We want a crystal with a volume per atom of 21.24 Å³, to within 0.70 Å³, from a list of 11 crystals of two elements. The calculations, with PBEsol in VASP, go one candidate at a time.

The following table shows the mean atomic mass of each candidate, a property available before the search begins.

| candidate | structure | mean atomic mass (u) |
|---|---|---|
| MgZn3 | P-6m2 | 55 |
| TlSn | P4/mmm | 162 |
| EuSe | rock salt | 115 |
| ZnO | Cmcm | 41 |
| NiSi | P2_13 | 43 |
| TiB | zinc blende | 29 |
| BiN | NiAs type | 111 |
| PtSe | WC type | 137 |
| HF | rock salt | 10 |
| MoS2 | Pnnm | 53 |
| CsBr | CsCl type | 106 |

Earlier results for crystals of two elements show that those with a higher mean atomic mass mostly have a larger volume per atom as well. This trend guides the choice among the candidates.

For MoS2, tried first, the volume per atom is 15.92 Å³. Too low, so we move to a higher mean atomic mass. The choice is CsBr, whose mean atomic mass is 106 u, and its result is 38.32 Å³. Joining the last two results with a straight line points to a mean atomic mass near 66 u. The closest remaining candidate is MgZn3, at 55 u, which yields 16.00 Å³. After three runs, the search comes up empty. The results point to a mean atomic mass somewhere between 55 u and 106 u for the wanted crystal, but no remaining candidate has one there. The nearest was MgZn3, at 16.00 Å³.